Among 10 gallium-doped crystals that contain nitrogen, one with a maximum gap near the Fermi level of 2.519 eV, within 0.100 eV, is sought. The maximum gap near the Fermi level is calculated for one candidate at a time at the r2SCAN level with VASP.

Earlier calculations provide the change in volume per atom of every candidate, and these values are collected below.

| candidate | crystal structure | defect | change in volume (%) |
|---|---|---|---|
| Sc2AlInN4 | I-4m2 | Ga-doped, cell of 32 atoms | −1.1 |
| Sn3N4 | P6_3/m | Ga-doped, cell of 28 atoms | −1.5 |
| AlBN2 | R3m | Ga-doped, cell of 28 atoms | 0.7 |
| Si3Ge2SnN8 | C2 | Ga-doped, cell of 28 atoms | 2.3 |
| Si3Ge3N8 | P3 | Ga-doped, cell of 28 atoms | 1.0 |
| SiGe5N8 | I-4 | Ga-doped, cell of 28 atoms | 0.8 |
| CaCN2 | R-3m | Ga-doped, cell of 32 atoms | 2.9 |
| YScInN3 | P3m1 | Ga-doped, cell of 24 atoms | −2.0 |
| MgSiN2 | I-42d | Ga-doped, cell of 40 atoms | −0.3 |
| SiC2N4 | Pn-3m | Ga-doped, cell of 56 atoms | 2.1 |

Among gallium-doped crystals that contain nitrogen, a larger maximum gap near the Fermi level has mostly been found together with a larger change in volume per atom in earlier work. The selection is guided accordingly.

The first candidate, Ga-doped Sn3N4, yields a maximum gap near the Fermi level of 0.868 eV.

The result lies below the target, and the next candidate is therefore Ga-doped SiGe5N8, whose change in volume per atom is larger at 0.8 %. A value of 2.502 eV is obtained.

With this value, the target of 2.519 eV is reached, and this crystal was taken as the answer after two runs.